Here is a search problem. For AgAu2Sn (P-6m2), at which biaxial strain in the (0001) plane does the density come to 11.285 g/cm³ within 0.010 g/cm³? The runs use SevenNet-l3i5 in SevenNet 0.13.0. Only the settings -0.8, 0, +0.8 and +1.6 % are open to us, so we work with these.

At 0 %, the first calculation gives 11.378 g/cm³.

The current value is too high, and stretching a crystal usually lowers its density. Both together point to +1.6 % as the next setting. Running it gives 11.177 g/cm³.

The last two runs define a straight line that meets the target at around +0.74 %. At +0.8 %, the closest setting, we get 11.281 g/cm³.

This meets the target of 11.285 g/cm³ within the tolerance, which took three runs in all.